Looking for the strain along [100] under uniaxial stress that gives Si4GeSn3 (Cm) the wanted density

Goal for Si4GeSn3 (Cm): find the strain along [100] under uniaxial stress at which its density reaches 4.45 g/cm³, within 0.01 g/cm³. We calculate this with r2SCAN in VASP 6.6.1. The available settings are limited to -2, -1, 0, +1 and +2 %, and the answer must be sought among these.

We started at 0 % and got 4.40 g/cm³.

−2 % is the next setting to try, since the current value is too low and stretching a crystal usually lowers its density. It comes out at 4.45 g/cm³. That matches 4.45 g/cm³ within the tolerance. Search finished.